### Finding the right strain along [100] under uniaxial stress for a chosen transverse strain in Al2SbP (P-4m2)

For Al2SbP (P-4m2), the aim is a transverse strain of −0.54 %, within 0.05 %. The question is what strain along [100] under uniaxial stress gets there, and PET-OMat-S calculations in UPET 0.3.1 answer it. The calculations can only be run at a fixed set of settings: -2, -1, +1 and +2 %.

A first calculation is made at +1 %. It returns −0.27 %. It is well established that a crystal that is stretched in one direction usually shrinks across it. Given that the current value is too high, +2 % is the natural next choice, and it yields −0.53 %. This lands close enough to the target of −0.54 %, and the search stops there.